## Target density of AlGa3As2N2 (P3m1) reached through the pressure

The pressure at which the density of AlGa3As2N2 (P3m1) reaches 5.077 g/cm³, within 0.020 g/cm³, is sought by calculations with PBE in CP2K. Calculations are available for 0, 2.5, 5, 7.5 and 10 GPa only.

Starting at 0 GPa, a value of 4.945 g/cm³ is obtained.

It is known that pressure raises the density. As the current value is too low, 2.5 GPa is run next and gives 5.084 g/cm³.

The target is thus met within the tolerance after two runs.

For exactly 5.077 g/cm³, interpolation between the runs suggests a setting of about 2.37 GPa.